We want the strain along [0001] under uniaxial stress at which GaIn5N6 (P3m1) has a transverse strain of 0.27 %, give or take 0.03 %. The runs below use PET-MAD-S 1.6 in UPET. The settings available are -1, -0.5, +0.5 and +1 %. No other values can be run.

Starting at +0.5 %, the run gives -0.14 %. At this point the result is too low. The physics helps here: a crystal that is stretched in one direction usually shrinks across it. So -0.5 % is the sensible next step, and it returns 0.14 %. From the last two results, a straight line hits the target at roughly -0.96 %. The nearest setting, -1 %, gives 0.28 %. That is within the tolerance, so the search stops here.